### Picking from films with (11-20) faces by electron affinity

16 films with (11-20) faces. Looking for an electron affinity of 3.855 eV (within 0.100 eV). One calculation per candidate, PBEsol+D3 in SIESTA. Before these runs, all structures were relaxed with PBEsol. Earlier calculations give the band gap of each candidate. They are listed below.

```json
[
  {"candidate": "Ga5As3P2(11-20)", "crystal structure": "R3m", "film": "3.9 Å", "band gap (eV)": 1.7},
  {"candidate": "La2SO2(11-20)", "crystal structure": "P-3m1", "film": "6.0 Å", "band gap (eV)": 2.3},
  {"candidate": "KBrO3(11-20)", "crystal structure": "–", "film": "12 Å, O at the surface", "band gap (eV)": 3.9},
  {"candidate": "Mg3P2(11-20)", "crystal structure": "P-3m1", "film": "6.2 Å", "band gap (eV)": 0.7},
  {"candidate": "Be3Si3SbP5(11-20)", "crystal structure": "–", "film": "11 Å, Sb at the surface", "band gap (eV)": 0.2},
  {"candidate": "GaIn3N4(11-20)", "crystal structure": "R3m", "film": "8.6 Å", "band gap (eV)": 0.5},
  {"candidate": "LiAlS2(11-20)", "crystal structure": "P3m1", "film": "5.6 Å", "band gap (eV)": 2.9},
  {"candidate": "K2SeBr2O5(11-20)", "crystal structure": "–", "film": "12 Å, Se at the surface", "band gap (eV)": 2.3},
  {"candidate": "Al2O3(11-20)", "crystal structure": "R-3c", "film": "7.2 Å", "band gap (eV)": 3.2},
  {"candidate": "AlInO3(11-20)", "crystal structure": "R3c", "film": "7.7 Å", "band gap (eV)": 1.8},
  {"candidate": "Mg3ZnS4(11-20)", "crystal structure": "R-3m", "film": "5.5 Å", "band gap (eV)": 0.3},
  {"candidate": "AlGa2As2P(11-20)", "crystal structure": "P3m1", "film": "5.9 Å", "band gap (eV)": 0.3},
  {"candidate": "Be3Si3AsP5(11-20)", "crystal structure": "–", "film": "11 Å, As at the surface", "band gap (eV)": 0.2},
  {"candidate": "Zn2CdSe2S(11-20)", "crystal structure": "P3m1", "film": "6.0 Å", "band gap (eV)": 2.2},
  {"candidate": "K2SBr2O5(11-20)", "crystal structure": "–", "film": "12 Å, S at the surface", "band gap (eV)": 3.0},
  {"candidate": "Al4GaP5(11-20)", "crystal structure": "R3m", "film": "3.9 Å", "band gap (eV)": 2.1}
]
```

Among films with (11-20) faces, earlier results link a larger band gap to a smaller electron affinity in most cases. The choice follows this.

First candidate: K2SeBr2O5(11-20). Electron affinity: 3.367 eV.

This is below the target, so a crystal with a smaller band gap is next: Ga5As3P2(11-20), with 1.7 eV. It gives 3.580 eV.

Linear estimate: band gap near 0.9 eV. Nearest remaining candidate is Mg3P2(11-20), at 0.7 eV. Got 3.844 eV.

This is the crystal we were looking for. The search ends.